Calculations with r2SCAN+D4 in VASP 6.6.1 are used to find, among 11 crystals of three elements, a crystal with a band gap of 2.8 eV, within 0.1 eV. The candidates are treated one at a time. The calculations were performed on crystal structures that had first been relaxed with PBEsol.

Each candidate is listed below together with its mean atomic mass, which is already known.

```
candidate  structure  mean atomic mass (u)
AlGa3O6           Cm                  33.2
ZnCd2O3        P-3m1                  56.4
InAuSb2         P3m1                 138.8
Ga2Te2Se          Cc                  94.7
AlGaO3           R3c                  28.9
K7NaS4         P-43m                  35.4
SrZn2Sb2       P-3m1                  92.4
AlBN2            R3m                  16.5
Ag3SbS3          R3c                  77.4
GaInSb2        F-43m                 107.0
Al3InSb4       Pm-3m                  85.4
```

As earlier results for crystals of three elements show, those with a higher mean atomic mass mostly have a smaller band gap, and this relationship informs the order in which candidates are examined. The calculation for ZnCd2O3, taken first, gives 0.3 eV. The result is below the target, which points to a crystal with a lower mean atomic mass. For AlGaO3, with a mean atomic mass of 28.9 u, the value obtained is 4.7 eV. A linear estimate from the last two results puts the target near a mean atomic mass of 40.8 u. The closest remaining candidate is K7NaS4 (35.4 u), which yields 2.8 eV. With this result, the crystal sought has been found, the target of 2.8 eV having been met after three runs.